Finding a crystal with a chosen formation energy among crystals of space group P4/mmm that contain nickel

Among 12 crystals of space group P4/mmm that contain nickel, we search for one with a formation energy of -0.68 eV/atom within 0.03 eV/atom, calculating each candidate separately with HSE06 in the unnamed plane-wave code.

Values of volume per atom from earlier calculations are collected for all candidates in the following table.

| candidate | volume per atom (Å³) |
|---|---|
| NiPt2Sn | 15.0 |
| In2Ni | 19.5 |
| In4NiPd | 20.7 |
| Al3NiRu2 | 12.8 |
| Al4Ni3Ru | 12.1 |
| InNi2Au | 14.4 |
| NbAl5Ni4 | 12.7 |
| NbNi2Rh | 12.8 |
| NiAuSn4 | 22.6 |
| Al3NiAg2 | 14.8 |
| Al4CoNi3 | 11.8 |
| Ti2NiW | 14.7 |

The next candidate was chosen using a trend from earlier results for crystals of space group P4/mmm that contain nickel: a larger volume per atom mostly goes with a higher formation energy.

1. We start with Al4Ni3Ru, which gives a formation energy of -0.80 eV/atom.
2. The result is below the target, so we choose a crystal with a larger volume per atom, namely InNi2Au (14.4 Å³). It gives -0.12 eV/atom.
3. A linear estimate from the last two results points to a volume per atom of about 12.5 Å³. The closest remaining candidate is NbAl5Ni4, with 12.7 Å³, which gives -0.67 eV/atom.

This crystal meets the target within the tolerance, which ended the search after three runs.